**Setting the band gap of ScGaS3 (P3m1) by varying the pressure**

For ScGaS3 (P3m1), we look for the pressure that brings the band gap to 1.07 eV, within 0.01 eV. The runs are done with LDA in PySCF. The structures used here come from an earlier relaxation with PBE+D3(BJ). Runs can only be done at 0, 0.5, 1 and 1.5 GPa. Nothing in between is available.

The search begins at 1.5 GPa, with a result of 1.11 eV.

With the first run at an extreme setting giving too high a value, there was only one way to go, and 0.5 GPa was run next, giving 1.05 eV.

The linear estimate from the last two runs puts the target near 0.83 GPa. We run at 1 GPa, the closest setting, and obtain 1.08 eV.

This lies within the tolerance, and the search ends.

For reference, the runs are collected here in the order in which they were carried out.

| pressure (GPa) | band gap (eV) |
|---|---|
| 1.5 | 1.11 |
| 0.5 | 1.05 |
| 1 | 1.08 |